# Search for a target minimum direct gap among crystals that contain sodium

The aim was to find which of 17 crystals that contain sodium has a minimum direct gap of 5.3 eV, within 0.3 eV. Candidates were calculated one after another using r2SCAN in VASP 6.6.1. The mean atomic mass of each candidate is already known and is listed below.

```json
[
  {"candidate": "Rb3NaH4", "structure": "Pmmm", "mean atomic mass (u)": 35.4},
  {"candidate": "NaLi2LaP2", "structure": "P-3m1", "mean atomic mass (u)": 39.6},
  {"candidate": "Na2CaSiO4", "structure": "I-42m", "mean atomic mass (u)": 22.3},
  {"candidate": "Na3AlF6", "structure": "Fm-3m", "mean atomic mass (u)": 21.0},
  {"candidate": "Na3LiO2", "structure": "Pn-3m", "mean atomic mass (u)": 18.0},
  {"candidate": "NaAuO2", "structure": "C2/m", "mean atomic mass (u)": 63.0},
  {"candidate": "NaInW2O8", "structure": "I-4", "mean atomic mass (u)": 52.8},
  {"candidate": "NaAsSe2", "structure": "R3m", "mean atomic mass (u)": 64.0},
  {"candidate": "Na4PbO3", "structure": "Cc", "mean atomic mass (u)": 43.4},
  {"candidate": "NaGaHg2Se3S", "structure": "Cm", "mean atomic mass (u)": 95.4},
  {"candidate": "Na2SeO4", "structure": "Cmcm", "mean atomic mass (u)": 27.0},
  {"candidate": "Na2H3CO4F", "structure": "P2_1/m", "mean atomic mass (u)": 13.1},
  {"candidate": "NaAlSiO4", "structure": "P6_3", "mean atomic mass (u)": 20.3},
  {"candidate": "NaLiLa2Hf4O12", "structure": "P1", "mean atomic mass (u)": 60.7},
  {"candidate": "Na2TaO3", "structure": "C2/m", "mean atomic mass (u)": 45.8},
  {"candidate": "KNaBeF4", "structure": "P6_3", "mean atomic mass (u)": 21.0},
  {"candidate": "NaSbS2", "structure": "C2/m", "mean atomic mass (u)": 52.2}
]
```

Earlier results for crystals that contain sodium show that those with a higher mean atomic mass mostly have a smaller minimum direct gap. This trend guides the choice of candidates. We started with KNaBeF4, which gave 7.1 eV. To lower the result, the next candidate needed a higher mean atomic mass. NaLi2LaP2, with 39.6 u, gave 1.5 eV. From the last two results, a linear estimate puts the target at a mean atomic mass of roughly 27.0 u. Among those left, Na2SeO4 is nearest with 27.0 u. It yielded 4.4 eV. Drawing a straight line through the last two results gives a mean atomic mass of about 23.1 u for the target. We chose Na2CaSiO4, at 22.3 u, and obtained 5.2 eV. It is therefore the crystal that was looked for. The search required four runs.